Screening crystals that contain silicon for a given mean nearest-neighbour distance

This section describes a search among 10 crystals that contain silicon for a mean nearest-neighbour distance of 1.8736 Å, within a tolerance of 0.0300 Å. Each candidate was calculated in turn with r2SCAN as implemented in VASP. The mean atomic mass of every candidate is known in advance and is listed below.

| candidate | structure | mean atomic mass (u) |
|---|---|---|
| ZrSi | rock salt | 59.7 |
| In2Si2O7 | Fd-3m | 36.2 |
| ZnCuAgSiS4 | I-4 | 49.1 |
| Pd4SiGe | P-6m2 | 87.7 |
| NbSiGeO6 | P2 | 32.2 |
| SiGeO4 | P-3m1 | 27.5 |
| TiTaSi2 | P4/mmm | 71.2 |
| ZrHf2SiO8 | P-42m | 50.4 |
| Ti3TaSi8 | C222 | 45.8 |
| Si4GeSn3 | Cmm2 | 67.6 |

Among crystals that contain silicon, a higher mean atomic mass mostly goes with a larger mean nearest-neighbour distance, according to earlier results. This guides which candidate to try next.

A first calculation for Ti3TaSi8 gives 2.5299 Å. The value lies above the target. A crystal with a lower mean atomic mass is therefore next: SiGeO4, whose mean atomic mass is 27.5 u. It gives 1.6473 Å. From the last two results, a straight line suggests a mean atomic mass of about 32.2 u. The nearest candidate still available is NbSiGeO6, with 32.2 u, and its result is 1.6871 Å. Since the result is too low, we moved to a higher mean atomic mass and calculated In2Si2O7 (36.2 u), obtaining 1.8655 Å. This crystal is the one we were looking for, and the search ends here.